# Searching films with (0001) faces for a target ionisation energy

Which of 10 films with (0001) faces has an ionisation energy of 8.519 eV, within 0.200 eV? The ionisation energy is calculated with HSE06 in VASP 6.6.1 for one candidate at a time. All structures had first been relaxed with PBEsol.

Listed below is the band gap of each candidate, taken from earlier calculations.

| candidate | crystal structure | film | band gap (eV) |
|---|---|---|---|
| Te(0001) | P3_221 | 11.9 Å | 0.44 |
| Ba9Al2GaN9(0001) | – | 8 Å, Al at the surface | 1.41 |
| Ge4Cl(0001) | – | 13 Å, H-capped, Cl at the surface | 0.86 |
| Ba9GaIn2N9(0001) | – | 8 Å, In at the surface | 1.42 |
| Ge15Sb2N18(0001) | – | 8 Å, Sb at the surface | 1.34 |
| Ge15P2N18(0001) | – | 8 Å, P at the surface | 2.15 |
| Ge4H(0001) | – | 13 Å, H-capped, H at the surface | 0.94 |
| SiO2(0001) | P3_121 | 12.7 Å | 5.43 |
| Ba3GaN3(0001) | – | 8 Å, Ga at the surface | 1.38 |
| GeO2(0001) | P3_221 | 9.5 Å | 5.21 |

Since earlier results for films with (0001) faces show a larger band gap mostly going with a higher ionisation energy, the candidates are chosen accordingly.

1. For Te(0001), the first candidate, the result is 5.419 eV.
2. Next, because the value is too low, comes Ge15P2N18(0001), whose band gap of 2.15 eV is larger. Its result is 6.543 eV.
3. Taking a straight line through the last two results, a band gap of about 5.16 eV should meet the target. This makes GeO2(0001), at 5.21 eV, the next choice, and it gives 9.571 eV.

No crystal was found. According to the guiding rule and the values computed so far, the wanted structure should have a band gap between 2.15 eV and 5.21 eV, but no untried candidate has a value in that range. The closest result was the 9.571 eV obtained for GeO2(0001).